Runs with LDA in VASP 6.6.1 are used to determine the pressure at which SiGe (Cm) has a volume per atom of 21.15 Å³, within 0.04 Å³. Results can only be obtained for 0, 1, 2 and 3 GPa.

The initial calculation, at 0 GPa, returns 21.93 Å³.
At this stage the result is too high. It is known that pressure lowers the volume per atom, so the search moved to 1 GPa, which gave 21.65 Å³.
A straight line through the last two runs reaches the target at about 2.8 GPa. The nearest available setting is 3 GPa, which gives 21.15 Å³.
As this is within the tolerance around the target, the search ends.

The runs discussed, in the order in which they were done:

```
pressure (GPa)	volume per atom (Å³)
0	21.93
1	21.65
3	21.15
```